Dependence of the mean nearest-neighbour distance of GeBiSbTe4 (single layer) on the biaxial strain in its plane and search for a target value

The question addressed here is which biaxial strain in its plane yields a mean nearest-neighbour distance of 3.015 Å for GeBiSbTe4 (single layer), within 0.001 Å. It is answered by PBE calculations in GPAW 26.7.0. The settings accessible to the calculations are restricted to 0, +0.5, +1 and +2 %.

At 0 %, a value of 3.005 Å is obtained. It is known that stretching a crystal usually moves its atoms apart. With the value so far too low, +0.5 % was therefore calculated next, giving 3.010 Å.

Assuming a linear dependence between the last two points, the target would be reached at about +1.00 %. At +1 %, the nearest setting available, 3.015 Å is obtained. The result therefore agrees with the target of 3.015 Å within the tolerance, so no further runs were made. In total, three runs were required.